## Finding the strain along [001] under uniaxial stress that gives Nb2O5 (C2/m) a chosen mean nearest-neighbour distance

For Nb2O5 (C2/m), we look for the strain along [001] under uniaxial stress that gives a mean nearest-neighbour distance of 1.874 Å, to within 0.001 Å. Each run is a PET-OMat-S+D3(BJ) calculation in UPET. The choice is restricted to -1.2, 0, +1.2 and +2.4 %, since these are the only settings at which a run can be made.

Starting at 0 %, we find 1.881 Å. Too high, then. One point says nothing about direction, so we add a run at +2.4 % and obtain 1.874 Å. This is within the tolerance, and the search ends here after two runs.